The target is a band gap of 0.54 eV, within 0.10 eV. There are 10 films that contain iodine to choose from. Candidates are calculated one by one, using r2SCAN in VASP 6.6.1.

The table below shows the mean nearest-neighbour distance for each candidate. These values come from earlier calculations.

```
candidate	crystal structure	film	mean nearest-neighbour distance (Å)
CsI(001)	rock salt	15.6 Å	3.8671
Rb2PtI6(111)	Fm-3m	6.4 Å	2.9362
CsICl2(10-10)	R-3m	3.6 Å	2.7532
CsBaI3(001)	Pnma	10.1 Å	3.5268
Au4IN(100)	I-4m2	7.2 Å	2.1737
Cs2PdI6(100)	I4/mmm	18.5 Å	2.9803
Cd2P3I(001)	C2/c	3.7 Å	2.4323
RbAuI3(010)	C2/m	11.8 Å	2.8510
BiSeI(010)	Pnma	6.3 Å	2.7827
KMgNiIO6(11-20)	P312	10.4 Å	1.9525
```

Earlier results cover films that contain iodine. In them, the band gap is mostly larger where the mean nearest-neighbour distance is larger. This helps decide which candidate to try. RbAuI3(010) is calculated first. The result is 1.01 eV. This lies above the target. A smaller mean nearest-neighbour distance should help. CsICl2(10-10) is taken next, with a mean nearest-neighbour distance of 2.7532 Å. The result is 3.24 eV. CsICl2(10-10) shows the limits of the guide. Its result is further from the target. The mean nearest-neighbour distance does not explain everything. The search goes on. As the result is above the target, KMgNiIO6(11-20) was chosen next for its smaller mean nearest-neighbour distance (1.9525 Å). This gives 0.52 eV. This is the crystal we were looking for.